## Target band gap: a search among films with (100) faces

Which of the 13 films with (100) faces has a band gap of 3.28 eV, to within 0.10 eV? The band gap is calculated for one candidate at a time with r2SCAN in the unnamed plane-wave code.

The mean nearest-neighbour distance of each candidate is known from earlier calculations and is listed below.

```
candidate        crystal structure                    film  mean nearest-neighbour distance (Å)
CuAuSn(100)                 I4/mmm                   6.1 Å                                 2.65
CeCo2Si2(100)               I4/mmm                   3.9 Å                                 2.18
CuAg2Sn(100)                Pmn2_1                   4.6 Å                                 2.75
ScMnGa2Ni4(100)                  –  8 Å, Sc at the surface                                 2.47
WO3(100)                    P4/ncc                   5.2 Å                                 1.75
Ag3AsS4(100)                Pmn2_1                  15.5 Å                                 2.31
ScPO4(100)                     I-4                   5.7 Å                                 1.61
HfO2(100)                 P4_2/nmc                   5.4 Å                                 2.06
PdSi(100)                     Pnma                   5.5 Å                                 2.40
SrCaTi2O6(100)               I-42m                   8.2 Å                                 1.98
VMo3Si2Ge2(100)                  –  10 Å, V at the surface                                 2.49
GaInAg2Se4(100)                I-4                  15.0 Å                                 2.47
TiVCo2Si2(100)              Pmn2_1                   5.4 Å                                 2.30
```

In earlier results for films with (100) faces, crystals whose mean nearest-neighbour distance is larger mostly have a band gap that is smaller. This trend steers the search. We begin with CuAuSn(100), which gives 0.00 eV. Since the value is too low, HfO2(100) is tried next because of its smaller mean nearest-neighbour distance of 2.06 Å. Its result is 3.10 eV. From the last two results, a linear estimate places the target at about 2.03 Å in mean nearest-neighbour distance. Among those left, SrCaTi2O6(100) is nearest, with 1.98 Å, and returns 2.85 eV. The result for SrCaTi2O6(100) moved away from the target, contrary to the rule of thumb, so the mean nearest-neighbour distance does not determine the outcome on its own. The search continues. As the value falls short of the target, a crystal with a smaller mean nearest-neighbour distance is chosen next. This is WO3(100), at 1.75 Å, and the result is 3.23 eV. With this result inside the tolerance, the crystal sought has been found.